Search among crystals of three elements for a chosen transverse speed of sound

The target is a transverse speed of sound of 2.112 km/s, with a tolerance of 0.100 km/s. The candidates are 15 crystals of three elements. The transverse speed of sound comes from SevenNet-0 calculations in SevenNet, one crystal at a time. Earlier calculations give the volume per atom of each candidate. They are listed below.

| candidate | structure | volume per atom (Å³) |
|---|---|---|
| Nb4AsP3 | C2 | 16.696 |
| Si3Ge4Pb | Amm2 | 24.593 |
| Mg3CdO4 | P2/m | 10.761 |
| HfWN | P31m | 13.777 |
| Fe2Co3Ni3 | P4mm | 11.050 |
| ZnIn2O4 | spinel | 13.252 |
| Al2In3P5 | Imm2 | 23.917 |
| Si2N2O | Cmc2_1 | 12.177 |
| CaAgP | P-62m | 20.275 |
| CrMoC2 | P-3m1 | 9.684 |
| ZrZnO3 | R-3 | 12.134 |
| ZrSi2C3 | P6_3mc | 12.315 |
| GePb3Se4 | P4/mmm | 28.551 |
| AlInAs2 | P-4m2 | 26.453 |
| CaCu2Sn2 | C2/m | 21.637 |

Within crystals of three elements, the transverse speed of sound is mostly lower where the volume per atom is larger. Earlier results show this trend. It guides which candidate comes next.

First candidate: Nb4AsP3, with a transverse speed of sound of 3.044 km/s. The result is above the target. The next candidate should have a larger volume per atom. CaCu2Sn2, at 21.637 Å³, gives 1.506 km/s. By a straight line through the last two results, the target lies at a volume per atom of about 19.690 Å³. Among those not yet calculated, CaAgP is closest, with 20.275 Å³. Its result is 2.184 km/s. That is close enough to 2.112 km/s. This crystal is the one looked for.